### Screening crystals with the fluorite structure for a target volume per atom

Among 12 crystals with the fluorite structure, we look for a volume per atom of 26.78 Å³, allowing 0.80 Å³. Candidates are calculated one after another with r2SCAN in VASP. We list the known mean atomic mass for each candidate here.

| candidate | mean atomic mass (u) |
|---|---|
| ZrO2 | 41.07 |
| AuSb2 | 146.83 |
| HfO2 | 70.16 |
| MoTe2 | 117.05 |
| MgI2 | 92.70 |
| SnSe2 | 92.22 |
| PtSb2 | 146.20 |
| TiO2 | 26.62 |
| PbO2 | 79.73 |
| PbF2 | 81.73 |
| HgSb2 | 148.04 |
| TeS2 | 63.91 |

Since earlier results for crystals with the fluorite structure mostly pair a higher mean atomic mass with a larger volume per atom, we choose candidates accordingly.

1. TiO2 comes first, and its volume per atom is 9.24 Å³.
2. Since the value falls short, we try MoTe2, whose mean atomic mass is higher at 117.05 u. It gives 24.28 Å³.
3. Fitting a straight line to the last two results gives a mean atomic mass near 132.08 u. Running PtSb2, at 146.20 u, yields 23.91 Å³.
4. The result for PtSb2 breaks the rule of thumb, a reminder that the mean atomic mass is not the only factor. The search continues. Since the value falls short, we try HgSb2, whose mean atomic mass is higher at 148.04 u. It gives 29.98 Å³.
5. To bring the value down, the search moves to a lower mean atomic mass and takes AuSb2 (146.83 u), which gives 26.64 Å³.

That matches the target of 26.78 Å³, so this is the crystal sought.